# A target shear modulus among crystals that contain sodium

The task is to find, among 9 crystals that contain sodium, a crystal whose shear modulus is 18 GPa to within 1 GPa. I run r2SCAN+D3(BJ) calculations in GPAW for one candidate after another. The table shows the mean nearest-neighbour distance of the candidates, taken from earlier calculations.

```
candidate   structure  mean nearest-neighbour distance (Å)
KNaTe          P4/nmm                                3.231
NaH         rock salt                                2.373
NaHgP          P6_3mc                                2.631
Na2Ag2TeSe       P4mm                                2.887
NaSnP          P6_3mc                                2.708
KNa3H4          Pm-3m                                2.511
Na4H3F          Pm-3m                                2.345
NaF         rock salt                                2.290
K3NaH4          Pm-3m                                2.712
```

Earlier results for crystals that contain sodium show that those with a larger mean nearest-neighbour distance mostly have a lower shear modulus. I use this to guide my choice.

I begin the search with NaH and obtain a shear modulus of 24 GPa. Since the value is too high, I choose a crystal with a larger mean nearest-neighbour distance, namely NaHgP at 2.631 Å. Its result is 15 GPa. From the last two results, a straight line suggests a mean nearest-neighbour distance near 2.545 Å. I take KNa3H4, the nearest of those left at 2.511 Å, and obtain 18 GPa. This candidate is the one I wanted, found after three runs.